The question addressed here is which of 11 films with (110) faces that contain platinum has a surface energy of 0.813 J/m², within 0.040 J/m². The surface energy is calculated for one candidate at a time with SevenNet-l3i5 in SevenNet.

The mean nearest-neighbour distances of the candidates are known from previous calculations and are given below.

```
candidate,crystal structure,film,mean nearest-neighbour distance (Å)
PtSn4(110),Ccce,11.2 Å,2.746
YPt2Ge2(110),P4/nmm,4.2 Å,2.595
AlPt(110),CsCl type,13.0 Å,2.608
Pd3Pt2(110),Immm,9.1 Å,2.732
CoCuPt2(110),Pmmm,6.5 Å,2.581
Pd4Pt2Si2Ge(110),Amm2,6.9 Å,2.399
NiPtSi2(110),P4mm,4.6 Å,2.349
LiMg2Pt(110),Heusler,6.8 Å,2.736
PtRu2(110),C2/m,7.8 Å,2.561
LiMgPtSn(110),F-43m,4.5 Å,2.717
VPtSi(110),half-Heusler,4.1 Å,2.477
```

Earlier results for films with (110) faces that contain platinum show that those with a larger mean nearest-neighbour distance mostly have a lower surface energy, and this tendency guides the choice of candidates. The search begins with PtSn4(110), for which the calculation gives 0.439 J/m². Because this value is below the target, the next calculation concerns AlPt(110), whose mean nearest-neighbour distance is smaller, at 2.608 Å. It returns 0.839 J/m². This crystal is therefore the one sought, and the search concludes.